To find which of 12 crystals of three elements has a minimum direct gap of 6.02 eV within 0.20 eV, I calculated the minimum direct gap for one candidate at a time with GLLB-SC in GPAW 26.7.0. The crystal structures were relaxed beforehand with LDA, not with the method used for these values.

The table below gives the known mean atomic mass of each candidate.

| candidate | mean atomic mass (u) |
|---|---|
| Cd2TeSe (P3m1) | 107.85 |
| NaYF4 (R-3m) | 31.31 |
| MgZn2S3 (Cc) | 41.87 |
| SrHfN2 (R-3m) | 73.53 |
| ZrHfSe4 (Pmmn) | 97.60 |
| ZrHfS4 (Pmmn) | 66.33 |
| Pb2TeSe (R-3m) | 155.24 |
| HfSi5N8 (I-4) | 30.78 |
| Na4Br2O (I4/mmm) | 38.25 |
| Al2GaP3 (P3m1) | 36.10 |
| Zn2TeSe (P3m1) | 84.33 |
| HfTi3O8 (C222) | 37.51 |

For crystals of three elements, previous results suggest that the mean atomic mass and the minimum direct gap tend to move in opposite directions. So a candidate with a higher mean atomic mass is likely to have a smaller minimum direct gap. Starting with Pb2TeSe, the result is 0.92 eV. We are below the target, so I chose Cd2TeSe, which has a lower mean atomic mass (107.85 u). The calculation gives 0.96 eV. The result is below the target, so I moved to a crystal with a lower mean atomic mass, namely MgZn2S3 (41.87 u). That gives 4.62 eV. Too low. A lower mean atomic mass should help, so HfSi5N8 is next, with a mean atomic mass of 30.78 u, and it gives 5.89 eV. So this crystal is the one, found after four runs.